Which of 9 crystals of space group R-3 has a formation energy of −0.2859 eV/atom, within 0.0200 eV/atom? The formation energy is calculated for one candidate at a time with rVV10 in the unnamed plane-wave code. The following values of mean nearest-neighbour distance come from earlier calculations on the candidates.

```
candidate  mean nearest-neighbour distance (Å)
MgPSe3                                  2.3458
Au2ReCl6                                2.4229
MnSbS3                                  2.4255
ScSiSe3                                 2.4030
Ni2PtSe6                                2.4563
MnGeTe3                                 2.6637
CrSiTe3                                 2.5597
Ag2ReCl6                                2.4355
Cu2ReCl6                                2.2721
```

For crystals of space group R-3, earlier results suggest that the formation energy is mostly higher where the mean nearest-neighbour distance is larger. The choice of candidates follows this trend.

Starting with MnSbS3, the formation energy comes out at −0.4650 eV/atom.

The value falls short of the target. Next is Ni2PtSe6, which has a larger mean nearest-neighbour distance (2.4563 Å), and it gives −0.2838 eV/atom.

Since the value is within the tolerance, this crystal is the answer, and no further crystals need to be checked.